This search concerns W2Mo3 (R-3m) and its lattice parameter c. The target is 31.0765 Å, with a tolerance of 0.0100 Å. The setting to vary is the pressure, and the runs use PBEsol in Quantum ESPRESSO. We can run calculations at the following settings only: 0, 2.5, 5 and 10 GPa.

The search starts at 5 GPa. The result is 31.0221 Å. The last value was too low. It is known that pressure usually shortens the lattice parameters. We therefore try 2.5 GPa. With this setting the result is 31.0800 Å. The result falls inside the tolerance. The search is complete. If we interpolate between the runs, exactly 31.0765 Å corresponds to about 2.65 GPa.